We look for a crystal with an effective electron mass of 0.53 mₑ, within 0.02 mₑ, among 11 crystals of two elements, calculating one candidate after another with revPBE in FLEUR MaX-R8.1. The structures used here come from an earlier relaxation with PBEsol, a different method from the one used for the values.

Earlier calculations already give the band gap of each candidate, as the table below shows.

```
candidate,band gap (eV)
HfO2 (P2_1/c),4.10
TiO2 (I4_1/amd),2.17
HfO2 (fluorite),3.89
CaS (rock salt),2.39
CaTe (rock salt),1.50
LiF (rock salt),9.42
BAs (zinc blende),1.21
Na3Sb (P6_3/mmc),0.55
SrSe (rock salt),2.24
Li3Sb (P6_3/mmc),0.49
BP (zinc blende),1.24
```

Among crystals of two elements, a larger band gap has usually gone hand in hand with a larger effective electron mass. That pattern steers the search.

The first candidate is HfO2 (P2_1/c), with an effective electron mass of 1.27 mₑ. To bring the value down, the next choice has a smaller band gap: Na3Sb, at 0.55 eV, giving 0.08 mₑ. A straight line through the last two results puts the target at a band gap of about 1.89 eV. The nearest of the remaining candidates is TiO2, at 2.17 eV, and it gives 0.59 mₑ. Too high, so we turn to a smaller band gap, choosing CaTe (1.50 eV), which gives 0.35 mₑ. The search ends here without a match. Judging by the results so far and the rule that steered the search, the crystal we are after should have a band gap between 1.50 eV and 2.17 eV, yet none of the candidates still untried falls in that window. The nearest result came from TiO2, at 0.59 mₑ.